We search 10 crystals that contain zinc for one with a formation energy of −1.4907 eV/atom, within 0.0700 eV/atom, computing candidates one by one with SevenNet-0 in SevenNet. Known values of the volume per atom, taken from earlier calculations, are given for all candidates in the table.

| candidate | structure | volume per atom (Å³) |
|---|---|---|
| Mg3ZnO4 | P2/m | 9.78 |
| MgZn3Cd2O6 | Cm | 13.76 |
| ZnCdO2 | P3m1 | 14.61 |
| ZnBeSe2 | I-42d | 20.41 |
| Sc3Zn2AlO8 | R-3m | 11.62 |
| Mg3ZnS3O | Amm2 | 17.10 |
| HfZn2PbO6 | R3 | 12.32 |
| NaLiZn3Te4 | P-43m | 28.48 |
| MgZn3O4 | Amm2 | 12.93 |
| Mg2Zn5O7 | Cm | 12.38 |

Guiding the search is a trend seen earlier in crystals that contain zinc, whose members with a larger volume per atom mostly show a higher formation energy.

1. Starting from ZnBeSe2, the calculated formation energy is −0.7467 eV/atom.
2. Too high. Moving to a smaller volume per atom, we try ZnCdO2 (14.61 Å³) and get −1.2086 eV/atom.
3. A linear estimate based on the last two results gives a volume per atom of about 11.07 Å³. Of the remaining crystals, Sc3Zn2AlO8 is closest at 11.62 Å³, and its result is −2.8379 eV/atom.
4. A straight line through the last two results puts the target at a volume per atom of about 14.09 Å³. Of the candidates left, MgZn3Cd2O6 comes nearest with 13.76 Å³, and it gives −1.5126 eV/atom.

The search is therefore over: this crystal meets −1.4907 eV/atom.